## Finding a crystal with a given band gap among crystals that contain lanthanum

Which of 10 crystals that contain lanthanum has a band gap of 2.44 eV, within 0.20 eV? To answer this, PBE calculations are run in Quantum ESPRESSO on one candidate after another. The crystal structures used here had been relaxed beforehand with r2SCAN. The following table gives the mean atomic mass of each candidate, which is known beforehand.

| candidate | structure | mean atomic mass (u) |
|---|---|---|
| BaLaAuSi3 | Amm2 | 92.91 |
| LaCuO2 | R-3m | 58.61 |
| NaLaZr2O6 | Imm2 | 44.03 |
| La2C3 | I-43d | 62.77 |
| LaAl2Bi5O12 | Cm | 71.49 |
| La3Si2 | P4/mbm | 94.58 |
| LaCuS2 | R-3m | 66.64 |
| LaCuSe2 | R-3m | 90.10 |
| LaScTa2O8 | P2 | 56.15 |
| SrLaAuSi3 | Amm2 | 84.63 |

For crystals that contain lanthanum, it is known from earlier results that the mean atomic mass and the band gap mostly move in opposite directions: those with a higher mean atomic mass tend to have a smaller band gap. This served as a guide in choosing.

1. The search begins with La2C3, for which the calculation gives 0.00 eV.
2. Since the result lies below the target, the next candidate should have a lower mean atomic mass. This is NaLaZr2O6, with 44.03 u, and its calculation gives 3.78 eV.
3. A straight line through the last two results puts the target at a mean atomic mass of about 50.67 u. Of the remaining candidates, LaScTa2O8 comes nearest, with 56.15 u, and it gives 4.02 eV.
4. With LaScTa2O8, the result moved in the direction opposite to the one suggested by the mean atomic mass. The rule of thumb is thus only approximate, and the search proceeds. Since the result lies above the target, the next candidate should have a higher mean atomic mass. This is LaCuO2, with 58.61 u, and its calculation gives 2.48 eV.

With this result the search is complete: this crystal is the one that was looked for, and it took four runs to find it.